The question was at which strain along [010] under uniaxial stress the band gap of Cd4TeSe2S (Pm) reaches 0.917 eV, within 0.007 eV. It was answered by calculations with HSE06@PBE in GPAW. The crystal structures had been relaxed with PBE before these calculations were made. Runs can only be carried out at the following settings: -1.5, -0.75, 0, +0.75 and +1.5 %.

The search was started at 0 %, where 0.953 eV was obtained. Too high a value was obtained, and one run does not show which way to go. A second run at +1.5 % gave 1.013 eV.

From a straight line through the last two runs, the target is expected at about -0.90 %. The closest available setting is -0.75 %, and it gave 0.919 eV. This agrees with the target of 0.917 eV within the tolerance. In total, three runs were made.

For reference, the runs are collected in the table below, in order of execution.

| strain (%) | band gap (eV) |
|---|---|
| 0 | 0.953 |
| 1.5 | 1.013 |
| -0.75 | 0.919 |